# Adjusting the biaxial strain in the (0001) plane to set the strain normal to the plane of Zn5CdO6 (P3m1)

Let us ask at what biaxial strain in the (0001) plane the strain normal to the plane of Zn5CdO6 (P3m1) equals 0.48 %, allowing a tolerance of 0.09 %. The answer comes from calculations with PBE, made in VASP 6.6.1. We are restricted to the settings -1, -0.5, +0.5 and +1 %, since these are the only ones for which calculations can be run.

The search starts at −1 %, where the calculation gives 0.89 %.

It helps here to recall that a crystal that is stretched in a plane usually gets thinner across it. The value obtained so far is too high, so the next run uses +0.5 %, on the side this indicates, and yields −0.45 %.

A linear estimate from the last two runs places the target near −0.54 %. We take the nearest available setting, −0.5 %, and obtain 0.45 %.

This lies within the tolerance of the target, so the search ends after three runs.